**Search over biaxial strain in the (0001) plane for a wanted mean nearest-neighbour distance of La2TiPbO6 (R-3)**

The aim of this search is to find the biaxial strain in the (0001) plane at which the mean nearest-neighbour distance of La2TiPbO6 (R-3) reaches 2.137 Å, within 0.002 Å. Each setting is checked by a calculation with MACE-MPA-0+D3(BJ) in MACE 0.3.16. The available settings are 0, +1.2, +2.4 and +3.6 %, and runs at any other setting are not possible.

A first calculation at 0 % yields 2.109 Å. It is known that stretching a crystal usually moves its atoms apart. With the value so far too low, the workflow continues on the side this indicates and calculates +2.4 %, which yields 2.136 Å. The result is within the tolerance, so the workflow accepts it and stops the search.